The question is which of 9 crystals that contain selenium has a minimum direct gap of 1.152 eV. A tolerance of 0.070 eV is allowed. Each candidate is calculated one at a time with LAK in VASP 6.6.1. All structures had been relaxed with HSE06 before this step. The following table shows the mean atomic mass for each candidate. These values are known in advance.

```json
[
  {"candidate": "ZnAl4As4Se", "structure": "R3m", "mean atomic mass (u)": 55.2},
  {"candidate": "MgSn2Pb2Se5", "structure": "Imm2", "mean atomic mass (u)": 107.1},
  {"candidate": "ZnAlAsSe", "structure": "R3m", "mean atomic mass (u)": 61.6},
  {"candidate": "AlCuSe2", "structure": "I-42d", "mean atomic mass (u)": 62.1},
  {"candidate": "ZnCd4Te4Se", "structure": "R3m", "mean atomic mass (u)": 110.4},
  {"candidate": "Mg3Hg2Se5", "structure": "I-4m2", "mean atomic mass (u)": 86.9},
  {"candidate": "Pb7Se2S5", "structure": "C2/m", "mean atomic mass (u)": 126.3},
  {"candidate": "Cd4HgTe4Se", "structure": "R3m", "mean atomic mass (u)": 124.0},
  {"candidate": "SnPb4TeSe4", "structure": "R3m", "mean atomic mass (u)": 139.1}
]
```

The choice rests on earlier results for crystals that contain selenium. There, a higher mean atomic mass mostly comes with a smaller minimum direct gap.

The first calculation is for ZnAl4As4Se. It yields 2.547 eV. This is too high. So a crystal with a higher mean atomic mass comes next. That is ZnCd4Te4Se, with a mean atomic mass of 110.4 u. It gives 1.062 eV. The last two results define a straight line. It reaches the target at a mean atomic mass of roughly 107.1 u. The nearest candidate left is MgSn2Pb2Se5, at 107.1 u, which gives 0.723 eV. MgSn2Pb2Se5 did not behave as expected. Its value moved away from the target. The mean atomic mass alone does not decide the result. We continue. Since we fell short, we look for a lower mean atomic mass. Mg3Hg2Se5, at 86.9 u, gives 1.184 eV. This crystal fits. The search is complete after four runs.